### Which of the crystals that contain silver has the wanted basal-plane product of resistivity and mean free path

Among 12 crystals that contain silver, one is wanted with a basal-plane product of resistivity and mean free path of 13.8 ×10⁻¹⁶ Ω m², give or take 0.3 ×10⁻¹⁶ Ω m². The basal-plane product of resistivity and mean free path comes from PBEsol calculations in VASP, run for one candidate at a time.

From earlier calculations, the candidates have the following values of volume per atom.

```
candidate,volume per atom (Å³)
InCu2Ag (P-3m1),15.66
YAg2 (I4/mmm),20.47
Y3Zn2Ag (P4/mmm),22.13
VAgTe2 (R-3m),22.92
Ag2BC2 (I4/mmm),12.17
Al2CoAg (P4/mmm),13.61
CoAg (R-3m),13.72
InAg3 (I4/mmm),17.72
Cu2AgRu (P4/mmm),13.25
AgPd (P4/nmm),15.49
AlAg (I4_1/amd),16.24
Ag3Pd2 (P-3m1),17.78
```

The choice here is guided by earlier results for crystals that contain silver, where a larger volume per atom has mostly come with a larger basal-plane product of resistivity and mean free path. The search starts with VAgTe2, which gives 18.7 ×10⁻¹⁶ Ω m². Since the result is above the target, a crystal with a smaller volume per atom comes next. Ag3Pd2, at 17.78 Å³, gives 16.1 ×10⁻¹⁶ Ω m². A straight line through the last two results puts the target at a volume per atom of about 13.23 Å³. Of the candidates left, Cu2AgRu comes nearest, at 13.25 Å³, and gives 13.9 ×10⁻¹⁶ Ω m². This crystal is within the tolerance, and the search is complete.